One candidate at a time, LDA calculations in GPAW give the density of 11 crystals of four elements until one reaches 6.787 g/cm³, within 0.200 g/cm³. Already at hand is the mean atomic mass of every candidate:

```
candidate	mean atomic mass (u)
GeBiSbSe4 (I-4m2)	102.75
NaTiAsCl (R3m)	45.31
ScAlGa2S6 (R3)	40.37
K5AuAsP (P6_3mc)	62.29
AlIn2B3N6 (P31m)	31.09
Ca2MgCd3Sb4 (Cm)	92.87
Al9NiAgIr (P4mm)	50.14
Al2InAsP2 (I-4m2)	50.94
La2AlGaAg4 (R-3m)	100.75
BaCaPt3O8 (R3m)	68.51
KSc3VP4 (P-43m)	38.76
```

In earlier results on crystals of four elements, mean atomic masses and densities mostly rise together: a higher mean atomic mass, a higher density. That guides the choice.

NaTiAsCl comes first, with a density of 3.994 g/cm³. The last result is below the target, so the search moves to a higher mean atomic mass. Ca2MgCd3Sb4, with 92.87 u, gives 5.797 g/cm³. Below target, so GeBiSbSe4 is chosen for its higher mean atomic mass of 102.75 u. It yields 6.672 g/cm³. With this result, the crystal sought is identified.